## Lattice parameter a as a selection criterion for crystals of space group P4mm that contain oxygen

The task is to find, among 15 crystals of space group P4mm that contain oxygen, one with a lattice parameter a of 4.012 Å ± 0.010 Å. The candidates are calculated one after another with SCAN in VASP. The mean atomic mass of each candidate is known beforehand. The values are:

```json
[
  {"candidate": "PbTiO3", "mean atomic mass (u)": 60.6},
  {"candidate": "CaTaNO2", "mean atomic mass (u)": 53.4},
  {"candidate": "CaHfO3", "mean atomic mass (u)": 53.3},
  {"candidate": "NaNbO3", "mean atomic mass (u)": 32.8},
  {"candidate": "CaTiPb2O6", "mean atomic mass (u)": 59.8},
  {"candidate": "HfTiPb2O6", "mean atomic mass (u)": 73.7},
  {"candidate": "BaTaNO2", "mean atomic mass (u)": 72.9},
  {"candidate": "HfSnO3", "mean atomic mass (u)": 69.0},
  {"candidate": "ZrTiSn2O6", "mean atomic mass (u)": 47.3},
  {"candidate": "ZrTiPb2O6", "mean atomic mass (u)": 64.9},
  {"candidate": "LiNbO3", "mean atomic mass (u)": 29.6},
  {"candidate": "HfGeO3", "mean atomic mass (u)": 59.8},
  {"candidate": "CaZrPb2O6", "mean atomic mass (u)": 64.2},
  {"candidate": "MgTiO3", "mean atomic mass (u)": 24.0},
  {"candidate": "AgNbO3", "mean atomic mass (u)": 49.8}
]
```

Earlier results for crystals of space group P4mm that contain oxygen show that those with a higher mean atomic mass mostly have a larger lattice parameter a. This guides the choice of candidates. The first candidate is MgTiO3. Its lattice parameter a comes out as 3.687 Å. The last value is too low. Choosing a higher mean atomic mass leads to NaNbO3, with a mean atomic mass of 32.8 u, which gives 3.941 Å. Since the value falls short of the target, we turn to a crystal with a higher mean atomic mass, ZrTiSn2O6 (47.3 u). Its result is 3.928 Å. The result for ZrTiSn2O6 moved away from the target, contrary to the rule of thumb. The mean atomic mass is therefore not all that determines the result. The search continues. A candidate with a higher mean atomic mass should bring the value up. The next one is CaHfO3, whose mean atomic mass is 53.3 u, and it gives 4.014 Å. Its result lies within the tolerance, so this is the crystal that was looked for.